Using PBEsol in VASP 6.6.1, we look for the biaxial strain in the (10-10) plane that brings the maximum zone-centre phonon frequency without LO shift of Al2GaSb3 (P3m1) to 318 cm⁻¹, within 1 cm⁻¹. Here the calculation accepts only a few settings, namely 0, +0.8, +1.6 and +2.4 %.

A first calculation at 0 % gives 322 cm⁻¹. Our first choice is the setting at one end of the range, and the result is too high. Only one side is left to search. We continue with +1.6 %, which gives 313 cm⁻¹. If we draw a straight line through the last two results, it hits the target near +0.71 %. At +0.8 %, the nearest setting, we obtain 317 cm⁻¹. We are now within the tolerance, so no further run is needed. The search takes three runs in total.